**Finding the biaxial strain in the (001) plane that gives Mo2TeSe2S (P2_1/m) a chosen volume per atom**

We want the volume per atom of Mo2TeSe2S (P2_1/m) to equal 20.67 Å³, within 0.04 Å³. The setting we vary is the biaxial strain in the (001) plane. Each run is a PBE+D3(BJ) calculation in VASP. Only the following settings can be chosen for a run: -1.2, 0, +1.2 and +2.4 %.

Our starting point is -1.2 %. There the calculation gives 20.39 Å³. The current value is too low. Here the physics helps, since stretching a crystal usually gives it more volume. The next setting is therefore +1.2 %. It gives 21.00 Å³. From the last two runs, a linear estimate gives about -0.1 %. The nearest available setting is 0 %. It yields 20.69 Å³. This value lies within the tolerance. The search ends after three runs.

Every run we made so far appears in the table below. The runs are listed from first to last.

| strain (%) | volume per atom (Å³) |
|---|---|
| -1.2 | 20.39 |
| 1.2 | 21.00 |
| 0 | 20.69 |